Calculations with PBEsol in SIESTA locate the biaxial strain in the (0001) plane at which the Fermi velocity of NbS (NiAs type) comes to 5.18 ×10⁵ m/s, accepting a deviation of 0.01 ×10⁵ m/s. We compute this quantity only at 0, +1, +2 and +3 %.

Starting at 0 %, we obtain a value of 5.20 ×10⁵ m/s. The search starts at one end of the range, where the value turns out too high. The remaining settings all lie on one side, and the run with +2 % returns 5.14 ×10⁵ m/s.

Drawing a straight line through the two latest results places the target at about +0.7 %. At the nearest setting, +1 %, we find 5.18 ×10⁵ m/s. This result lies within the tolerance, and the search ends.